Using UPET with PET-OMAD-S, we search for the biaxial strain in the (0001) plane that brings the volume per atom of Sc4Te2Se (R-3m) to 23.232 Å³ within 0.040 Å³. The accessible settings are restricted to -3, -2, -1 and 0 %.

We begin at 0 % and obtain 23.440 Å³. The value is too high. Since stretching a crystal usually gives it more volume, the next setting is -1 %, which gives 23.211 Å³. This satisfies the tolerance, and the search is complete after two runs.